**The mean nearest-neighbour distance of crystals that contain platinum and the search for a wanted value**

Which of 13 crystals that contain platinum has a mean nearest-neighbour distance of 2.740 Å, within 0.010 Å? Calculations with PBE in CP2K answer this, one candidate at a time.

What is known in advance is the mean atomic mass of each candidate, set out below.

```
candidate      structure  mean atomic mass (u)
AlCuPt      half-Heusler                 95.20
PtSi           CsCl type                111.58
AlCuPt2            I-4m2                120.17
Al4CuPt             I422                 61.09
NiPt2RuSi4            Pm                 82.78
PdPtSn8             C222                125.12
LaZn2Pt3            Cmmm                142.48
PtGe2               Pnnm                113.45
PtIr3Ge4              Pm                132.78
Ni2PtRuSi4            Pm                 65.73
Pd2PtIrSi4            Pm                 89.06
PdPt3SiGe3            Pm                117.20
Pt3IrSi4              Pm                111.22
```

The candidates are chosen with a rule drawn from earlier results for crystals that contain platinum, in which those with a higher mean atomic mass have mostly shown a larger mean nearest-neighbour distance. Taking Ni2PtRuSi4 as the first candidate, we obtain a mean nearest-neighbour distance of 2.355 Å. To raise the result, a crystal with a higher mean atomic mass is chosen, namely PtIr3Ge4 at 132.78 u, and it yields 2.500 Å. As the last result is too low, we move to LaZn2Pt3, whose mean atomic mass is higher at 142.48 u, and obtain 2.738 Å. This is the crystal that was sought, and the search ends here.